**Volume per atom of LaAlO3 (cubic perovskite) as a function of strain along [111] under uniaxial stress**

Goal: find the strain along [111] under uniaxial stress at which the volume per atom of LaAlO3 (cubic perovskite) equals 11.045 Å³ to within 0.010 Å³. Method: PW91 calculations in GPAW. For this question, the set of allowed settings is fixed: -1.6, -0.8, 0, +0.8 and +1.6 %.

We start at 0 %. The result is 11.102 Å³.

The next run uses -1.6 % and gives 10.995 Å³. This choice follows from two facts: the value so far is too high, and stretching a crystal usually gives it more volume.

A straight line through the last two runs reaches the target at about -0.85 %. The nearest available setting is -0.8 %, and it gives 11.048 Å³.

This result is within the tolerance, and the search ends after three runs.